# Screening crystals of two elements by minimum direct gap

Task: among 13 crystals of two elements, find one with a minimum direct gap of 5.214 eV to within 0.200 eV. Candidates are calculated one after another with TPSS in Quantum ESPRESSO. The structures used here were relaxed with r2SCAN first.

The candidates with their known mean atomic mass:

<table>
<tr><th>candidate</th><th>mean atomic mass (u)</th></tr>
<tr><td>WO3 (P4/nmm)</td><td>58</td></tr>
<tr><td>K3P (P6_3/mmc)</td><td>37</td></tr>
<tr><td>CaO2 (I4/mmm)</td><td>24</td></tr>
<tr><td>MgO (rock salt)</td><td>20</td></tr>
<tr><td>K2S3 (Cmc2_1)</td><td>35</td></tr>
<tr><td>ZnO (rock salt)</td><td>41</td></tr>
<tr><td>BaH2 (fluorite)</td><td>46</td></tr>
<tr><td>SiO2 (P6_222)</td><td>20</td></tr>
<tr><td>CaCl2 (fluorite)</td><td>37</td></tr>
<tr><td>SiC (P6_3mc)</td><td>20</td></tr>
<tr><td>Rb2S3 (Cmc2_1)</td><td>53</td></tr>
<tr><td>PtS (P4_2/mmc)</td><td>114</td></tr>
<tr><td>CdF2 (P3_121)</td><td>50</td></tr>
</table>

Earlier work on crystals of two elements suggests a rule of thumb: where the mean atomic mass is higher, the minimum direct gap is mostly smaller. We follow it here.

The first run is Rb2S3, giving 1.651 eV. Below target. Next is MgO, with a lower mean atomic mass (20 u). Result: 5.146 eV. So this crystal is the one the search was after. Done after two runs.